**A target density among crystals of three elements**

The search covers 11 crystals of three elements. Target: a density of 4.565 g/cm³, within 0.040 g/cm³. Each candidate is calculated in turn, with PBE+D3 in CP2K 2026.2.

For every candidate, the mean atomic mass is already known:

| candidate | mean atomic mass (u) |
|---|---|
| Ga2AsP (R3m) | 61 |
| CuSbS2 (Amm2) | 62 |
| NaAgBr2 (R-3m) | 73 |
| Ga2BAs3 (P3m1) | 63 |
| Cd2SeS (P-4m2) | 84 |
| MgZn2O3 (P3m1) | 34 |
| Si3Sb2O9 (P6_3/m) | 34 |
| Cu2SeBr (R3m) | 71 |
| GaAgSe2 (Ama2) | 84 |
| BaSnF4 (P4/nmm) | 55 |
| Sn2PbC3 (P3m1) | 80 |

Earlier results cover crystals of three elements. In these, the density is mostly higher where the mean atomic mass is higher. The search uses this as a guide.

The first candidate is CuSbS2. Its density comes out at 5.415 g/cm³. The result is too high. Next is BaSnF4, with a lower mean atomic mass (55 u). It gives 4.994 g/cm³. The value lies above the target. A candidate with a lower mean atomic mass is needed. MgZn2O3, at 34 u, gives 4.559 g/cm³. This crystal meets the target of 4.565 g/cm³. The search stops.